The aim is to find, among 11 crystals that contain niobium, a crystal whose formation energy is −1.217 eV/atom to within 0.040 eV/atom. Candidates were calculated one after another using PBEsol in GPAW.

The table below gives, for each candidate, the volume per atom obtained in earlier calculations.

| candidate | structure | volume per atom (Å³) |
|---|---|---|
| Nb2CoNiSi2 | R-3m | 15.1 |
| TaNbCN | R3m | 10.8 |
| NbMnAlCo | F-43m | 12.8 |
| TiNbCN | R3m | 10.2 |
| TaNbMoSi6 | P222_1 | 14.0 |
| NbBiO4 | Cmmm | 14.0 |
| Nb4Co4Si3Ge | P-43m | 14.6 |
| TaNb5AsP5 | Cm | 15.8 |
| Ta2Nb2CN3 | I4/mmm | 10.6 |
| Nb6AlGa | Pm-3 | 16.9 |
| ScNbSn4 | I422 | 22.8 |

For crystals that contain niobium, earlier results indicate that the formation energy is mostly higher where the volume per atom is larger. The choice of candidates follows this tendency.

The value obtained for TaNbCN, the starting candidate, is −0.943 eV/atom. As the result exceeds the target, the search moves to a smaller volume per atom. The next candidate, TiNbCN (10.2 Å³), yields −1.210 eV/atom. This crystal meets the target within the tolerance and is the one sought.